At which pressure does the maximum zone-centre phonon frequency without LO shift of Hf2GeSnO8 (Immm) come to 790.4 cm⁻¹, within 3.0 cm⁻¹? I answered this with PBEsol calculations in the unnamed plane-wave code. The settings are limited to 0, 2.5, 5, 7.5 and 10 GPa, so any run has to use one of them.

My first run was at 5 GPa. It gave 805.7 cm⁻¹. The result lies above the target, but one run says nothing about the direction, so I added a run at 10 GPa. That gave 831.4 cm⁻¹. Following a straight line through the last two runs leads to about 2.0 GPa. The nearest available setting, 2.5 GPa, gave 792.1 cm⁻¹. Since this lies within the tolerance, no further runs were needed. The search took three runs in total.